### Search among crystals of space group Pmm2 for a given mean nearest-neighbour distance

Aim: find which of 13 crystals of space group Pmm2 has a mean nearest-neighbour distance of 2.513 Å, within 0.020 Å. The mean nearest-neighbour distance is calculated with PBE in Quantum ESPRESSO, one candidate at a time. For every candidate, the mean atomic mass is known in advance. It is listed below.

```
candidate    mean atomic mass (u)
Ru11Mo                      100.6
Ba2HfTiO6                    59.7
BaZr2PbO6                    62.3
Cs2TaNbO6                    63.6
ZrTi2Pb3O9                   63.5
Sr2HfPbO6                    65.7
CsYSO                        67.5
MgCuPBr                      49.7
Be2Cd2TeSe3                  75.9
NiPdSiGe                     66.5
TiNi3Cu3W                    74.8
In3Au4Sn                    156.4
RbLaSeO                      79.8
```

Earlier data on crystals of space group Pmm2: mean atomic mass and mean nearest-neighbour distance mostly rise together. So a higher mean atomic mass points to a larger mean nearest-neighbour distance. This guides the selection. Ba2HfTiO6 is calculated first. The mean nearest-neighbour distance is 2.148 Å. The last result is too low, so the search moves to a higher mean atomic mass. Ru11Mo (100.6 u) gives 2.657 Å. A straight line through the last two results puts the target at a mean atomic mass of about 89.0 u. Of the candidates left, RbLaSeO comes nearest with 79.8 u, and it gives 2.618 Å. This is too high. The next choice is CsYSO, whose mean atomic mass is lower, at 67.5 u. It gives 2.502 Å. This is the crystal we were looking for. No further candidate is needed.